### Finding a wanted density of states near the Fermi level among crystals that contain rhenium

I used PBEsol in VASP 6.6.1 to find which of 10 crystals that contain rhenium reaches a density of states near the Fermi level of 0.24 states/eV per atom. The tolerance was 0.02 states/eV per atom, and each run covered one candidate.

This table lists the known mean atomic mass of every candidate.

```
candidate,structure,mean atomic mass (u)
Sr2TiReO6,Fm-3m,50.53
NbRe,Cmmm,139.56
NbReSi2Ge2,Cm,80.09
HfVRe,Imma,138.55
TaReAs3,Cm,118.39
TaRe,P4/nmm,183.58
Fe3Pt2Re3,Amm2,139.54
Sr2ScReO6,Fm-3m,50.24
Sr2ReGeO6,P-3m1,53.01
TaRe2,I4/mmm,184.46
```

Earlier results tell us something about crystals that contain rhenium. When the mean atomic mass is higher, the density of states near the Fermi level is mostly higher too. I relied on that. I started with TaRe, which gives 0.65 states/eV per atom. The result is above the target. I moved to a crystal with a lower mean atomic mass, NbReSi2Ge2 with 80.09 u. It comes out at 0.24 states/eV per atom. That matches the target of 0.24 states/eV per atom. The search ends with this crystal, after two runs.